# Change in volume per atom across point defects in crystals that contain oxygen

Target: a change in volume per atom of 3.9 %, within 0.2 %. The candidates are 10 point defects in crystals that contain oxygen. We run PBEsol calculations in GPAW 26.7.0, one crystal after another.

The table below shows the distance to the site's neighbours for each candidate. These values come from earlier calculations.

| candidate | crystal structure | defect | mean distance to neighbours (Å) |
|---|---|---|---|
| ZrHf2TiO8 | Pm | Nb-doped, cell of 24 atoms | 2.078 |
| HfO2 | P2_1/c | Si-doped, cell of 24 atoms | 2.030 |
| CsCuO | Cmcm | Pb-doped, cell of 36 atoms | 2.245 |
| SnSiO4 | Cmmm | N-doped, cell of 24 atoms | 1.788 |
| Zn2Sn3O8 | P6_3mc | P-doped, cell of 26 atoms | 2.521 |
| Ti2SnPbO6 | P4mm | 16.7% F | 1.989 |
| KLaTi2O6 | P4/mmm | 8.33% Cl | 2.364 |
| CdCO3 | R-3c | 25% B | 1.367 |
| TiSiO4 | P321 | 4.17% N | 1.791 |
| Al4SnO8 | C2/m | Cl-doped, cell of 39 atoms | 2.438 |

For point defects in crystals that contain oxygen, earlier results link distance to the site's neighbours and change in volume per atom. A larger distance to the site's neighbours usually means a larger change in volume per atom. The choice follows that link.

First up is TiSiO4 with 4.17% N, with a change in volume per atom of 0.4 %. The result is below the target. The next candidate should have a larger distance to the site's neighbours. We take Pb-doped CsCuO, whose distance to the site's neighbours is 2.245 Å, and get 2.4 %. The value falls short. Cl-doped Al4SnO8 has a larger distance to the site's neighbours, namely 2.438 Å. We calculate it and get 3.9 %. This crystal matches the target within the tolerance. The search is done.